### Finding the pressure that gives ZrRu (CsCl type) a target mean nearest-neighbour distance

For ZrRu (CsCl type), I need the pressure that brings the mean nearest-neighbour distance to 2.783 Å, within 0.002 Å. The runs use WC in GPAW 26.7.0. I have no settings other than 0, 2, 4 and 8 GPa to work with.

At 0 GPa the result is 2.802 Å. Current result: too high. Because pressure usually brings the atoms closer together, the next setting is 2 GPa. It gives 2.793 Å. The last two points, joined by a straight line, put the target near 4.2 GPa. Closest available: 4 GPa. It gives 2.784 Å. That meets the target of 2.783 Å, and I end the search.

The table lists every run so far, in the order of execution.

```
pressure (GPa)  mean nearest-neighbour distance (Å)
0                                             2.802
2                                             2.793
4                                             2.784
```